TiSi2 (Fddd): adjusting the pressure to reach a given heat capacity at 300 K

We want to know the pressure for which the heat capacity at 300 K of TiSi2 (Fddd) comes to 21.3 J/(K·mol of atoms) within 0.1 J/(K·mol of atoms). Calculations with PET-OMAD-S, carried out in UPET, will tell us. The set of possible settings is fixed: runs can be made at 0, 4, 8 and 12 GPa, but not at any other value.

We begin with a run at 0 GPa, which gives 21.9 J/(K·mol of atoms).

Since the first run already sat at an end of the range and came out too high, the search can only move the other way. 8 GPa gives 21.3 J/(K·mol of atoms). This meets the target of 21.3 J/(K·mol of atoms) within the tolerance, and the search is complete.